At which pressure does the lattice parameter a of NbCl3O (P4_2/mnm) reach 10.19 Å, within 0.04 Å? We answer this with calculations using r2SCAN+D3(BJ) in VASP. For this question, the runs are limited to 0, 1.5, 3 and 4.5 GPa. Other settings cannot be computed here.

At 0 GPa, the first calculation gives 10.92 Å. The value so far is too high. Since pressure usually shortens the lattice parameters, the next run uses 1.5 GPa, and it gives 10.57 Å. A linear estimate based on the last two runs points to about 3.1 GPa. At 3 GPa, the nearest available setting, the result is 10.36 Å. If we draw a straight line through the last two results, it hits the target at about 4.2 GPa. We run the nearest available setting, 4.5 GPa, and get 10.20 Å. Good, that lies within the tolerance of the target value. The search ends here.